# Tuning the change in volume per atom of AlAs (zinc blende) by pressure

Using tblite 0.8.0 with GFN1-xTB, runs at several values of the pressure are made until the change in volume per atom of AlAs (zinc blende) is within 0.10 % of -0.65 %. Runs are available only at the following settings: 0.5, 1, 1.5 and 2 GPa.

Starting at 1 GPa, the calculation gives -1.35 %. That is too low. One run does not show which way to go, so a second run follows at 0.5 GPa. It gives -0.63 %. That is within the tolerance of the target, so the search ends after two runs in total. By interpolation between the runs, -0.65 % exactly corresponds to about 0.514 GPa.